At which share of Sc replaced by Pb does the lattice parameter a of Sc2O3 (R-3c) reach 5.346 Å, within 0.005 Å? This is determined here through r2SCAN calculations in the unnamed code. Results can be obtained at 0, 3.57, 6.25 and 25 %. Intermediate or additional settings are not available.

The run at 6.25 % returns 5.374 Å.

This is too high. As a single run does not show which direction to take, a second run is made at 3.57 %. It gives 5.356 Å.

Moving further in the same direction, the next run is made at 0 %, with the result 5.333 Å.

The results for the adjacent settings 0 % and 3.57 % enclose the target of 5.346 Å, yet both lie outside the tolerance. The search thus ends without a match. The better of the two is 3.57 %, at 5.356 Å. Linear interpolation between the results indicates a crossing at about 2.0 %.